The aim is to find the strain along [010] under uniaxial stress that gives ZrHf3N4 (Imm2) a volume per atom of 11.67 Å³, to within 0.01 Å³. Runs with PET-OMat-S in UPET settle the question. Runs are available only at the following settings: -2, -1, 0, +1 and +2 %.

The search starts at 0 %, which gives 11.83 Å³. Going to -2 % is the natural next step, because the value is too high and stretching a crystal usually gives it more volume. The run at -2 % gives 11.67 Å³. That falls within the tolerance, which completes the search in two runs.